Worked example: choosing from crystals of two elements by minimum direct gap

We are given 15 crystals of two elements and wish to find one whose minimum direct gap lies within 0.2 eV of 9.7 eV. The minimum direct gap is computed for a single candidate at a time, with r2SCAN+D4 in VASP. It should be borne in mind that the atomic positions and cell shapes come from a prior relaxation with r2SCAN. For every candidate the mean atomic mass is known beforehand, as listed here.

```
candidate  structure  mean atomic mass (u)
MgS2            R-3m                    29
Ga2O3           C2/m                    37
Cs2O            R-3m                    94
Au2O3           Fdd2                    88
BeF2          P3_121                    16
KCl        CsCl type                    37
CaC2            R-3m                    21
In2O3           C2/m                    56
CaC2            C2/m                    21
SiO2          rutile                    20
BP          wurtzite                    21
CdTe        wurtzite                   120
Rb3Bi          Fm-3m                   116
CaC2            C2/c                    21
CdP2          Pna2_1                    58
```

Among crystals of two elements, a higher mean atomic mass has mostly gone with a smaller minimum direct gap in earlier results, and this guides which candidate to try.

The first candidate is Cs2O, whose minimum direct gap comes out at 1.8 eV.

That is too low, so we turn to a crystal with a lower mean atomic mass: BeF2, whose mean atomic mass is 16 u. It gives 9.6 eV.

So this is the crystal we were seeking, and no further candidates need be examined.